This search looks for the pressure at which the density of MgZnO2 (P-4m2) equals 4.56 g/cm³, with a tolerance of 0.04 g/cm³. The calculations are done with PET-OMAD-S in UPET. Calculations are available only at 0, 5, 10 and 15 GPa.

The first run, at 0 GPa, gives 4.26 g/cm³. The value so far is too low. Since pressure raises the density, the next setting is 10 GPa. It gives 4.55 g/cm³. This is within the tolerance, and the search ends.